## Which of the crystals of space group P-3m1 that contain nitrogen has the wanted density

This search goes through 14 crystals of space group P-3m1 that contain nitrogen to find one whose density is 6.27 g/cm³, within 0.30 g/cm³. Candidates are run one at a time with PET-OMat-S in UPET 0.3.1. The table below lists the mean atomic mass of each candidate, which is already known.

\begin{tabular}{lr}
\hline
candidate & mean atomic mass (u) \\
\hline
YSc2N3 & 37 \\
Ti2AlN3 & 27 \\
Sc5VN6 & 30 \\
YGaN2 & 47 \\
NbMoN2 & 54 \\
Ti4V2CN & 40 \\
ZrSi2N3 & 32 \\
VCo2N3 & 35 \\
Ta2NbN3 & 83 \\
ZrHfTaN3 & 82 \\
Mn9Cu3C2N & 48 \\
Ti4Mo2BN & 51 \\
Zr2RuN3 & 54 \\
Mg2CdN2 & 38 \\
\hline
\end{tabular}

Earlier results for crystals of space group P-3m1 that contain nitrogen show that those with a higher mean atomic mass mostly have a higher density. This guides which candidate to try next.

We start with Zr2RuN3, which gives 8.05 g/cm³.

The target lies below this result, so the search continues with Ti4V2CN, which has a lower mean atomic mass of 40 u. It yields 5.04 g/cm³.

A straight line through the last two results puts the target at a mean atomic mass of about 46 u. Of the candidates left, YGaN2 comes nearest (47 u), and it gives 6.31 g/cm³.

That settles it after three runs: this crystal is the one we were looking for.